# Screening crystals of four elements for a target effective hole mass

Among 12 crystals of four elements, one with an effective hole mass of 0.627 mₑ (within 0.080 mₑ) is sought. Candidates are calculated one after the other with PBEsol in VASP. From earlier calculations, band gap is available for every candidate and is given in the table below.

| candidate | structure | band gap (eV) |
|---|---|---|
| Mg2CdC3N6 | C2/m | 2.85 |
| LaSn2BiO6 | R-3 | 1.09 |
| La4C4S3O | Cm | 1.85 |
| Zn2Cd2Se3S | Pm | 0.86 |
| InB4Sb4P | I-4 | 0.68 |
| Zr2HfTiO8 | R-3m | 1.96 |
| NaLiIn2Se4 | C222_1 | 1.46 |
| Y2TaNbO8 | Immm | 2.35 |
| YScIn2N4 | Pm | 1.18 |
| Y2ScGaN4 | P-42m | 0.51 |
| Mg3Zn3Cd2Se8 | Cmm2 | 1.42 |
| SiGe2SnO8 | P3m1 | 2.72 |

Earlier results for crystals of four elements indicate that those with a larger band gap mostly have a larger effective hole mass, and the choice was guided by this. For SiGe2SnO8, taken as the first candidate, 2.641 mₑ is obtained. As the result is above the target, Zn2Cd2Se3S was chosen next for its smaller band gap (0.86 eV). This gives 0.236 mₑ. From a straight line through the two most recent results, a band gap of about 1.16 eV is expected to meet the target. YScIn2N4, with 1.18 eV, is nearest among those left and yields 0.645 mₑ. The search therefore stops here, since this is the crystal that was sought.